The task is to find, among 11 crystals that contain vanadium, a crystal with a longitudinal speed of sound of 8.05 km/s, to within 0.10 km/s, calculating one candidate at a time with r2SCAN in the unnamed code.

From earlier calculations we already know the volume per atom of each candidate, which is listed here:

```
candidate   structure  volume per atom (Å³)
VCrB4            Pmma                   7.8
VPt2             Immm                  14.4
TaNb2VC4        I-4m2                  10.7
VWSi4          P4/mmm                  13.0
V4Fe4Bi3Sb      P-43m                  16.7
VAu3           P4/mmm                  16.8
Ti2VPt        Heusler                  15.2
TiVO4          Pmn2_1                  11.0
TaVN             P3m1                  12.0
VAgO3           Fd-3m                  12.0
VSnO4            Cmmm                  10.9
```

Among earlier results for crystals that contain vanadium, those with a larger volume per atom mostly have a lower longitudinal speed of sound, so that is what guides the choice here. The first calculation is for Ti2VPt, and the result is 5.26 km/s. We're below the target, so we pick VSnO4, whose volume per atom of 10.9 Å³ is smaller. That gives 8.12 km/s. So the search stops here, since this crystal is the one we were after, found after two runs.